We calculate the mean nearest-neighbour distance of ZrNi2 (cubic Laves) with PBEsol in Quantum ESPRESSO 7.5 at several values of the pressure, and stop when it reaches 2.564 Å within 0.001 Å. We restrict the search to 0, 1.5, 3 and 6 GPa, since the setup allows runs at these settings only.

At 0 GPa, the first calculation yields 2.570 Å. The result so far is too high. Since pressure usually brings the atoms closer together, the search moves to 3 GPa, which gives 2.555 Å.

A straight line through the last two runs reaches the target at about 1.2 GPa. The nearest available setting is 1.5 GPa, and it gives 2.564 Å. This is within the tolerance, so the search ends.